Reaching a target band gap in TiSi2C3 (P3m1) through the biaxial strain in the (0001) plane

To find the biaxial strain in the (0001) plane at which TiSi2C3 (P3m1) has a band gap of 1.117 eV (within 0.010 eV), I ran PBEsol calculations in GPAW. Runs are restricted to the following settings: -2.25, -1.5, -0.75 and 0 %.

The first run is at 0 % and gives 1.169 eV. The first result, taken at the outermost setting, exceeded the target. The search can only move one way from there, so −0.75 % followed, giving 1.115 eV. With this result inside the tolerance, the search is complete after two runs.